FeMoB2 (Pmc2_1) and its volume per atom: a scan of biaxial strain in the (100) plane

At which biaxial strain in the (100) plane does the volume per atom of FeMoB2 (Pmc2_1) come to 9.48 Å³, within 0.02 Å³? Calculations with SevenNet-l3i5, run in SevenNet, are used to find out. Results can only be obtained for -2, -1, 0, +1 and +2 %.

The search begins at 0 %, which gives 9.39 Å³. At this stage the result is too low. It is known that stretching a crystal usually gives it more volume, so the search moved to +2 %, which gave 9.58 Å³. A linear estimate from the last two runs puts the target at roughly +0.9 %. The closest setting available is +1 %, and it gives 9.49 Å³. This meets the target within the tolerance, so the search is complete after three runs.